# Cobalt-doped crystals screened for maximum gap near the Fermi level

The task is to identify which of 14 cobalt-doped crystals has a maximum gap near the Fermi level within 0.08 eV of 0.69 eV, calculating the maximum gap near the Fermi level with r2SCAN in the unnamed code for one candidate at a time.

Values of change in volume per atom from earlier calculations are available for all candidates and are shown in the following table.

```
candidate   crystal structure                      defect  change in volume (%)
Ge                   P6_3/mmc  Co-doped, cell of 48 atoms                 -0.79
Bi2SeO2                I4/mmm  Co-doped, cell of 25 atoms                 -0.52
CdGeP2                  I-42d  Co-doped, cell of 32 atoms                 -1.53
Zr2InPd2Sb              I-42d  Co-doped, cell of 24 atoms                 -1.35
BaCu2O2              I4_1/amd  Co-doped, cell of 30 atoms                  0.23
Ba2LaRuO6                 P-1  Co-doped, cell of 40 atoms                 -1.44
AlCuO2               P6_3/mmc  Co-doped, cell of 32 atoms                 -0.20
Si2N2O                 Cmc2_1  Co-doped, cell of 40 atoms                  1.48
SrTiO3                 I4/mcm  Co-doped, cell of 40 atoms                 -0.35
Sc3In2N5                 C2/m  Co-doped, cell of 30 atoms                 -2.63
YCuO2                    R-3m  Co-doped, cell of 28 atoms                  0.13
YPtSb            half-Heusler  Co-doped, cell of 48 atoms                 -0.66
InCuO2                   R-3m  Co-doped, cell of 28 atoms                 -2.83
CrFeO3                    R-3  Co-doped, cell of 40 atoms                 -0.37
```

Earlier results show a trend for cobalt-doped crystals. Those whose change in volume per atom is larger mostly have a larger maximum gap near the Fermi level, and this guides the selection. The first candidate is Co-doped CrFeO3, with a maximum gap near the Fermi level of 0.79 eV. The result exceeds the target. Moving to a smaller change in volume per atom, we take Co-doped Bi2SeO2 (-0.52 %), which gives 0.71 eV. This value matches the target of 0.69 eV within the tolerance, so the search ends with this crystal.